**A worked example: pressure and the bulk modulus of CdTe (zinc blende)**

For CdTe (zinc blende), we look for the pressure that gives a bulk modulus of 67.9 GPa (within 1.0 GPa). Calculations with PBEsol in Quantum ESPRESSO 7.5 will tell us. The answer must come from the settings we can actually run. Those are 0, 1.5, 3 and 6 GPa, and only those.

Our starting point is 0 GPa. There the value is 41.4 GPa. We started at the extreme setting. The value was too low. So we can only move in one direction, and 3 GPa comes next. It gives 55.3 GPa. A linear estimate from the last two runs puts the target near 5.7 GPa. We take the closest setting we have, 6 GPa. The result is 68.4 GPa. That meets the tolerance. No further runs are needed.